We look for the biaxial strain in the (001) plane that gives YSc2Al3N6 (C2/m) a density of 4.420 g/cm³, within 0.010 g/cm³. Each run is a PET-OMAD-S calculation in UPET. The available settings are -2, -1, 0, +1 and +2 %. No other values can be used.

The first run is at 0 %. It gives 4.567 g/cm³. The current value is too high. Because stretching a crystal usually lowers its density, the next setting is +1 %. This run gives 4.494 g/cm³. A straight line through the last two points crosses the target near +2.0 %. The closest setting we can run is +2 %. It gives 4.424 g/cm³. We are close enough to 4.420 g/cm³ now, so we stop. In total we made three runs.